Which of 12 crystals of space group P-6 has a band gap of 4.48 eV, within 0.20 eV? The band gap is calculated with HSE06 in VASP, one candidate at a time. The crystal structures were relaxed beforehand with PBEsol.

The table gives the mean atomic mass, already known, for every candidate.

```
candidate   mean atomic mass (u)
Si3Ge3N8                   29.59
LaSmCl6                    62.75
LaYH6O6                    23.56
LiY3TeSeS3                 64.05
Hf3Ge3N8                   61.82
La2I3Br3                  112.28
LaPrCl6                    61.56
LaCeCl6                    61.47
Ca3Ag3AsP2                 64.52
YInH6O6                    21.84
LuYH6O6                    26.14
Ta2CrN3                    75.99
```

Among crystals of space group P-6, a higher mean atomic mass mostly goes with a smaller band gap, according to earlier results. The choice of candidate follows this.

Calculated first, Ta2CrN3 gives a band gap of 0.00 eV. The result is too low. Next is YInH6O6, whose mean atomic mass is lower at 21.84 u, and it gives 4.78 eV. The last two results, joined by a straight line, suggest a mean atomic mass of about 25.24 u. Among the remaining crystals, LuYH6O6 at 26.14 u is closest. It gives 5.64 eV. Contrary to the rule of thumb, LuYH6O6 lands further from the target. Mean atomic mass alone does not decide the outcome, and the search continues. Since the value is too high, Si3Ge3N8 follows, with its higher mean atomic mass of 29.59 u. The result is 4.68 eV. This crystal is the one that was looked for, so the search ends here.